Target: density of SiO2 (P6_3/mmc) equal to 1.984 g/cm³, tolerance 0.007 g/cm³. Variable: biaxial strain in the (0001) plane. Method: Vashishta. Program: LAMMPS. Runs are available only at the following settings: -2.4, -1.2, 0, +1.2 and +2.4 %.

The first run is made at 0 % and gives 1.940 g/cm³.

Because stretching a crystal usually lowers its density, and the value obtained so far is too low, the search moves to −1.2 %. This run gives 1.979 g/cm³. This meets the target within the tolerance, which concludes the search.